Which of 12 crystals that contain iodine has a volume per atom of 43.35 Å³, within 1.00 Å³? The candidates were calculated one at a time with PBE in VASP to answer this. The mean atomic mass, already known for each candidate, is listed in the following table.

```
candidate    structure  mean atomic mass (u)
LiAgBi2I8         C2/m                   129
Cs3IO         P6_3/mmc                   108
Ag2IBr            C2/m                   106
CaMnI2F2          R-3m                    64
Cs2SnI5Cl         I4mm                   117
LiCuIBr            R3m                    69
AgIO4            I-42m                    50
CsCaIBr2        P4/mmm                    92
Cs2SnI4Br2      I4/mmm                   117
Rb2Cd2I3Cl3      P-4m2                    88
La2I3Br3           P-6                   112
AlInI6O18           P3                    46
```

Among crystals that contain iodine, a higher mean atomic mass has mostly gone along with a larger volume per atom in earlier results, which served as a guide in this search.

For Cs2SnI5Cl, the first candidate, the calculated volume per atom is 46.92 Å³. Being too high, the result leads to Cs3IO, a candidate with a lower mean atomic mass of 108 u. Its calculation gives 44.04 Å³. The value is close enough to 43.35 Å³ to identify this crystal as the one sought, after two runs.